Control of maximum zone-centre phonon frequency without LO shift in LiHO (R3m) by strain along [0001] under uniaxial stress

This section searches for the strain along [0001] under uniaxial stress that gives LiHO (R3m) a maximum zone-centre phonon frequency without LO shift of 3629.82 cm⁻¹, with a tolerance of 2.00 cm⁻¹. All runs use PBEsol, as implemented in Quantum ESPRESSO. The available settings are limited to -4.5, -3, -1.5 and 0 %.

The first run, at 0 %, gives 3606.18 cm⁻¹. The first run sat at the limit of the available settings and fell short of the target. The next run, with −3 %, gives 3624.01 cm⁻¹. A linear estimate from the last two runs places the target near −4.0 %. The closest setting that can be run is −4.5 %, and it gives 3634.16 cm⁻¹. The search ends without a match. Settings −4.5 % and −3 % are neighbours and bracket 3629.82 cm⁻¹, yet both results fall outside the tolerance. The nearest result is 3634.16 cm⁻¹, from −4.5 %, and a straight line between the two gives the target at roughly −3.9 %.